This section shows how the biaxial strain in the (100) plane needed for a volume per atom of 14.430 Å³ in Sr2WO4 (I4/mmm) can be found by calculation. We accept a deviation of 0.020 Å³ and use vdW-DF3-opt2 in Quantum ESPRESSO 7.5. Only the settings 0, +1, +2 and +3 % are available for the calculations.

At 0 %, the calculated value is 14.117 Å³.

The value so far is too low. We know that stretching a crystal usually gives it more volume, so the next setting to try is +1 %. It gives 14.273 Å³.

A linear estimate from the last two runs places the target near +2.0 %. The closest setting we can use is +2 %, and there the result is 14.430 Å³.

The value agrees with the target of 14.430 Å³ within the tolerance, which concludes the search after three runs.